For NbSn2Se5S (single layer), the aim is to locate the biaxial strain in its plane at which the film height equals 3.37 Å within 0.01 Å. The runs below were done with PBE in CP2K 2026.2. Calculations for this entry are available only at -2, -1, 0, +1 and +2 %.

At +2 %, the starting point, the calculation yields 3.35 Å.
The opening run sat at the end of the available range and fell short of the target. Only one direction is left to try, so +1 % follows, with a result of 3.38 Å.
The value is close enough to the target of 3.37 Å, which ends the search after two runs.
By interpolation, a setting of about +1.33 % would give exactly 3.37 Å.